The task is to find the biaxial strain in the (001) plane at which the mean nearest-neighbour distance of Ba2ScNbO6 (P4/mmm) reaches 2.1634 Å, within 0.0010 Å. Calculations with PBEsol in Quantum ESPRESSO 7.5 answer this. Calculations are available only at -3, -2, -1 and 0 %.

The starting point is -2 %. There the value is 2.1456 Å. A result that is too low calls for a change of setting. The change is chosen because stretching a crystal usually moves its atoms apart. 0 % is taken next. It yields 2.1640 Å. This is within the tolerance. The search ends here.